## Searching among calcium vacancies for a particular defect formation energy

Among 13 calcium vacancies, I looked for a defect formation energy of 2.711 eV to within 0.300 eV, calculating one candidate at a time with PBEsol in VASP. For each candidate, the outward shift of the neighbours is known from earlier calculations. Here are the values.

```
candidate   crystal structure                                                                  defect  mean outward shift of neighbours (Å)
CaIrO3                   Cmcm                                            Ca vacancy, cell of 29 atoms                                  0.08
CaYPS                    Pmmm   Ca vacancy, −1.6% biaxial strain in the (100) plane, cell of 31 atoms                                  0.01
CaAg                     Cmcm                                            Ca vacancy, cell of 23 atoms                                  0.03
CaPd2             cubic Laves                                            Ca vacancy, cell of 23 atoms                                 −0.06
CaCuP                P6_3/mmc                                            Ca vacancy, cell of 23 atoms                                 −0.02
Ca6HfO8                 Fm-3m                                            Ca vacancy, cell of 29 atoms                                  0.14
Rb2Ca2SbAs               P4mm   Ca vacancy, +1.5% biaxial strain in the (001) plane, cell of 23 atoms                                  0.12
CaPd3O4                 Pm-3n                                            Ca vacancy, cell of 31 atoms                                  0.11
CaZn2Sb2                P-3m1                                            Ca vacancy, cell of 29 atoms                                 −0.13
CaMnSi                 P4/nmm                                            Ca vacancy, cell of 23 atoms                                 −0.02
CaLi2SiO4               I-42m                                            Ca vacancy, cell of 31 atoms                                  0.11
CaMgTe2                  P3m1  Ca vacancy, +1.2% biaxial strain in the (0001) plane, cell of 35 atoms                                 −0.43
CaCuO2                 P4/mmm                                            Ca vacancy, cell of 31 atoms                                  0.14
```

Earlier results for calcium vacancies show that those with a larger outward shift of the neighbours mostly have a higher defect formation energy, and I used this to guide my choice. I started with the Ca vacancy in CaLi2SiO4, which gives 9.323 eV. That is too high, so next comes a crystal with a smaller outward shift of the neighbours: the Ca vacancy in CaZn2Sb2, with −0.13 Å. It gives 2.898 eV. That value is what I was looking for, so the search ends with this crystal.